### Dependence of the band gap of Si5GeN8 (Pm) on share of Si replaced by Sn

A target band gap of 2.18 eV, with a tolerance of 0.20 eV, is set for Si5GeN8 (Pm). The required share of Si replaced by Sn is located by calculations with PBEsol in SIESTA. No settings other than 0, 40, 60, 80 and 100 % can be used for runs.

A value of 1.38 eV results from the initial run at 60 %.
The value lies below the target. To establish the direction, a further run is made at 0 %, which gives 3.92 eV.
By linear estimate, the target should be reached at about 41 %. The next run is therefore made at 40 %, which gives 2.11 eV.
This lies within the tolerance of the target, and the search is stopped here.

All runs described above are listed below in the order in which they were made.

```
share replaced (%)  band gap (eV)
60                           1.38
0                            3.92
40                           2.11
```